## Searching among crystals of space group P3m1 for a chosen elastic constant C13

The task is to find, among 17 crystals of space group P3m1, one with an elastic constant C13 of 96.8 GPa, give or take 4.0 GPa. Candidates are calculated one by one with SevenNet-0 in SevenNet 0.13.0.

Previous calculations supply the mean nearest-neighbour distance of all the candidates, gathered in the table below.

```
candidate   mean nearest-neighbour distance (Å)
MgCu3O4                                  1.9636
ScAlInN3                                 2.1920
EuSnAsN                                  2.4178
La2LuYO6                                 2.3367
Si3Ge5Sn2                                2.4938
TiCoNiSi6                                2.3260
MnCd2NiS4                                2.3737
In3SbAsP                                 2.6536
Al2Ga4AsN5                               2.0013
TaSi2C3                                  1.9315
AlGaIn2Sb4                               2.7560
TaWMoN3                                  2.1916
B2PN                                     1.6915
Hg2BiI                                   2.9467
LiGa2AgO4                                1.9101
MgZn3Se4                                 2.4969
InNi2CuBi                                2.5640
```

Previous results for crystals of space group P3m1 suggest a useful rule: where the mean nearest-neighbour distance is larger, the elastic constant C13 is mostly lower. The search makes use of this.

First up is La2LuYO6: its elastic constant C13 comes out at 78.3 GPa.

To bring the value up, the next choice has a smaller mean nearest-neighbour distance: ScAlInN3, at 2.1920 Å, giving 98.9 GPa.

That settles it: this is the crystal that meets the target of 96.8 GPa.